Finding the strain along [1-100] under uniaxial stress that gives MoC (WC type) a chosen density

At what strain along [1-100] under uniaxial stress does the density of MoC (WC type) come to 8.728 g/cm³, give or take 0.010 g/cm³? This search answers the question with PBEsol calculations run in VASP. Runs are available at -2, -1, 0, +1 and +2 % and at no other settings.

At −1 %, the starting point, the calculation yields 8.863 g/cm³. The value obtained so far is too high. Since stretching a crystal usually lowers its density, the next run uses 0 %, which gives 8.811 g/cm³. At +2 %, the available setting closest to the linear estimate of +1.6 % from the last two runs, the result is 8.707 g/cm³. We next run at +1 %, which lies between 0 % and +2 %, since the target falls between their results. The outcome is 8.759 g/cm³. We therefore have to stop without a setting that meets the target. The results for +1 % and +2 % bracket the target of 8.728 g/cm³, but both miss the tolerance. +2 % comes closest, giving 8.707 g/cm³. A straight line between the two results crosses the target at about +1.6 %.